**Determination of the share of Ir replaced by Cu at which Ir (fcc) attains a specified density**

Calculations with PBEsol in Quantum ESPRESSO are used to establish the share of Ir replaced by Cu that gives Ir (fcc) a density of 23.16 g/cm³, to within 0.70 g/cm³. The available settings are restricted to 0, 25, 50, 75 and 100 %.

The first run, at 50 %, gives 16.53 g/cm³.

This is too low. Since one run does not show which direction to take, a second run is made at 25 %, giving 19.59 g/cm³.

Since the target was approached but not reached, the search is continued to 0 %, where 22.71 g/cm³ is obtained.

The result agrees with the target, 23.16 g/cm³, to within the tolerance. The search is therefore stopped.